Using HSE06@PBE in GPAW, we calculate the band gap of 13 crystals of three elements one at a time until one comes to 3.143 eV, within 0.200 eV. The geometries used here come from an earlier relaxation with r2SCAN. The table below gives the known mean atomic mass of each candidate.

| candidate | structure | mean atomic mass (u) |
|---|---|---|
| Al2Hg3S6 | R3 | 77 |
| CaGa2Se4 | I-4 | 71 |
| Al3GaO6 | Cm | 25 |
| YAl3F12 | Im-3m | 25 |
| CsLuS2 | R-3m | 93 |
| AlB2N3 | Cc | 15 |
| Na2WO4 | spinel | 42 |
| TaNbO5 | P2_1/m | 51 |
| YGaO3 | C2/m | 41 |
| Sr3Nb2O8 | R-3m | 44 |
| Cd3Te2Se | P3m1 | 112 |
| SrHgO2 | R-3m | 80 |
| SrZn2As2 | P-3m1 | 74 |

Earlier results for crystals of three elements show that those with a higher mean atomic mass mostly have a smaller band gap. This guides the choice of the next candidate.

Our first choice is Al3GaO6. Its band gap is 5.663 eV.

That is too high, so next we take a crystal with a higher mean atomic mass: TaNbO5, whose mean atomic mass is 51 u. It gives 4.098 eV.

From a straight line through the last two results, the target should lie at a mean atomic mass of about 67 u. Among the remaining crystals, CaGa2Se4 is closest with 71 u. Its result is 3.156 eV.

The search is therefore over: this crystal meets the requirement.